### Finding the pressure that gives WC (WC type) a chosen lattice parameter c

The task: find the pressure at which WC (WC type) has a lattice parameter c of 2.811 Å, within 0.001 Å. We calculate with LDA in VASP 6.6.1. We treat the settings as a discrete list: 0, 2.5, 5 and 7.5 GPa. A run at any value outside this list is not possible.

We begin at 0 GPa, which gives 2.820 Å.

The value so far is too high. Since pressure usually shortens the lattice parameters, we move to 5 GPa, which gives 2.811 Å.

This is within the tolerance, so the search stops here.